For SiO2 (P3_121), the biaxial strain in the (0001) plane is sought at which the strain normal to the plane equals -0.54 % to within 0.06 %. The runs use BKS in LAMMPS. Calculations can be done at -2, -1, +1 and +2 % and at no other setting.

At -2 %, the first run gives 0.66 %. It is known that a crystal that is stretched in a plane usually gets thinner across it. With the current value too high, the search continues at +1 %, which yields -0.23 %. By a linear estimate from the last two runs, the target lies at about +2.0 %. The next run is at +2 %, the nearest available setting, and gives -0.51 %. This is within the tolerance, and the search ends.

The following table gives each of these runs in order of execution.

```
strain (%)	normal strain (%)
-2	0.66
1	-0.23
2	-0.51
```